### Search among crystals that contain cobalt by mean nearest-neighbour distance

Among 16 crystals that contain cobalt, a crystal with a mean nearest-neighbour distance of 2.32 Å within 0.03 Å is sought. The mean nearest-neighbour distance is calculated for one candidate at a time, with r2SCAN in VASP. The mean atomic mass is already known for each candidate and is listed below.

```
candidate,mean atomic mass (u)
CoS (NiAs type),45
CoNi2Pt12 (I4/m),168
CoPt4 (I4/m),168
Zr3CoNi2Si3 (P3m1),59
TiTaCo3Ru3 (P4mm),89
HfCoNiSi2 (I-4m2),70
CoB (Cmcm),35
Al3Co2Ru (P4/mmm),50
TaAlCo2 (P4/mmm),81
Ta3Co2Cu (P4/mmm),121
Zn3CoF8 (C2/m),34
Cs2ScCoBr6 (P-3m1),85
BaCoO3 (P6_3/mmc),49
Mg2Co3Cu3C2 (P-4m2),44
Al3CoNiRu (P-3m1),50
TaNbCo3Ru3 (P-4m2),94
```

For crystals that contain cobalt, earlier results indicate that the mean nearest-neighbour distance is mostly larger where the mean atomic mass is higher. Candidates are chosen accordingly. The mean nearest-neighbour distance of Al3CoNiRu, taken first, comes out as 2.47 Å. With the result too high, Zn3CoF8 is calculated next, as its mean atomic mass of 34 u is lower. The value obtained is 2.01 Å. A straight-line estimate through the last two results gives a mean atomic mass of about 45 u. The nearest remaining candidate, CoS at 45 u, yields 2.31 Å. This result is close enough to 2.32 Å, and the crystal is taken as the one sought. In total, three runs were made.